We search 12 crystals that contain niobium for a formation energy of -0.5159 eV/atom, allowing 0.0600 eV/atom either way. One candidate at a time, the formation energy is calculated with r2SCAN+SOC in the unnamed code. From earlier calculations, we already know the mean nearest-neighbour distance of each candidate. The table below lists these values.

| candidate | structure | mean nearest-neighbour distance (Å) |
|---|---|---|
| TaNb | R-3m | 2.8324 |
| Nb3Ru | Fm-3m | 2.7851 |
| Ta5Nb | R-3m | 2.8262 |
| NbMoN2 | P6_3/mmc | 2.1996 |
| TaNb5N6 | P-6m2 | 2.2069 |
| Nb3Ga | Pm-3n | 2.6580 |
| Nb4C3N | Fmm2 | 2.2484 |
| Nb4WC2N3 | P-6m2 | 2.2175 |
| TaNb3 | Fm-3m | 2.8607 |
| TiNbSi2Ge2 | F222 | 2.5771 |
| TaNbN2 | Pmma | 2.2062 |
| Ta2Nb4C3 | P-3m1 | 2.1924 |

Earlier results for crystals that contain niobium show that those with a larger mean nearest-neighbour distance mostly have a higher formation energy as well. We use this to guide the choice among the candidates.

Starting with NbMoN2, we find a formation energy of -0.8872 eV/atom.

That is too low, so next we take a crystal with a larger mean nearest-neighbour distance: TiNbSi2Ge2, whose mean nearest-neighbour distance is 2.5771 Å. It gives -0.4298 eV/atom.

The result is above the target. We therefore move to a smaller mean nearest-neighbour distance and try Nb4C3N (2.2484 Å), which gives -0.5403 eV/atom.

So this crystal is the one we were searching for, and we can stop here.